Using MACE-MPA-0 in MACE 0.3.16, we calculate the elastic constant C44 of 14 crystals that contain silicon one at a time until we find one at 38 GPa, within 6 GPa. Earlier calculations already give the formation energy for every candidate. These values are collected here.

```
candidate,structure,formation energy (eV/atom)
MgZnSi2Sb4,I-4,0.0077
SiPbO3,cubic perovskite,-1.8772
SiC,zinc blende,-0.2779
ZrNbSi2O8,I-4m2,-2.9933
LaFePtSi2,I-4m2,-0.8528
CoPdRu2Si8,R3m,-0.3030
TaVWSi6,I4mm,-0.4016
Co5Pd3SiGe3,P3m1,-0.2439
CoMoSi2,P4/mmm,-0.2629
HfSi5N8,I-4,-1.0267
SiGe9,R3m,0.0063
Cr3MoSi4,R3,-0.3152
Ru2SiGe,P4/mmm,-0.4394
Si3GeSn2,P3m1,0.1188
```

Within crystals that contain silicon, earlier results link a higher formation energy to a lower elastic constant C44 in most cases. This relation shapes the choice of candidates.

A first run for Cr3MoSi4 yields 111 GPa. That is too high, so the next candidate should have a higher formation energy. We chose Si3GeSn2, whose formation energy is 0.1188 eV/atom, and it gives 24 GPa. A linear estimate from the two most recent results gives a formation energy of about 0.0490 eV/atom. The nearest remaining crystal is MgZnSi2Sb4, with 0.0077 eV/atom, and it gives 22 GPa. Here the rule of thumb fails. MgZnSi2Sb4 moves away from the target, so more than the formation energy matters. Since the value is too low, we picked Co5Pd3SiGe3, which has a lower formation energy of -0.2439 eV/atom. The result is 40 GPa. With this value inside the tolerance, the search is complete and this crystal is the answer.